### How to find the strain along [11-20] under uniaxial stress that gives Cd2TeS (P3m1) a wanted uniaxial stress

Our question is simple to state: what strain along [11-20] under uniaxial stress brings the uniaxial stress of Cd2TeS (P3m1) to 0.18 GPa, to within 0.04 GPa? Calculations with PET-OMAD-S+D3(BJ) in UPET 0.3.1 will tell us. Runs are available at -1, -0.5, +0.5 and +1 % and at no other settings.

The first run, at -0.5 %, gives -0.20 GPa.

It helps to recall that more stretching needs more tensile stress. With the value too low, this points us toward +1 %, which gives 0.39 GPa.

From a linear estimate through the last two runs we get about +0.47 %, so we run at the nearest available setting, +0.5 %. It gives 0.20 GPa.

We are now close enough to the target of 0.18 GPa, and the search is complete after three runs.